The following runs, performed with PBE in VASP, seek the biaxial strain in the (0001) plane that brings the volume per atom of HgZnTe2 (P3m1) to 33.11 Å³, with a tolerance of 0.07 Å³. Calculations are available only at the following settings: -1.5, -0.75, 0, +0.75 and +1.5 %.

The search begins at +1.5 %, where the result is 33.83 Å³. So far the result is too high. It is known that stretching a crystal usually gives it more volume. The search therefore moves to +0.75 %, which yields 33.47 Å³.

From the last two runs, a linear estimate puts the target at about 0.00 %. Of the settings available, 0 % lies closest, and there the result is 33.12 Å³. The deviation from the target is within the tolerance, and the search stops here.

The table that follows gathers all of the runs described above, in their original order.

| strain (%) | volume per atom (Å³) |
|---|---|
| 1.5 | 33.83 |
| 0.75 | 33.47 |
| 0 | 33.12 |